We used VASP 6.6.1 with PBE to work out which biaxial strain in the (001) plane gave Si7SnC8 (Pm) a minimum direct gap of 1.51 eV, allowing 0.01 eV either way. Only the settings -1.5, -0.75, 0, +0.75 and +1.5 % are admissible for the calculations.

At 0 %, the starting point, the calculation gave 1.58 eV.

The value so far was too high. One point could not tell us the direction, so a second run at −0.75 % was needed, and it gave 1.51 eV. This result was close enough to the target of 1.51 eV, and the search ended after two runs.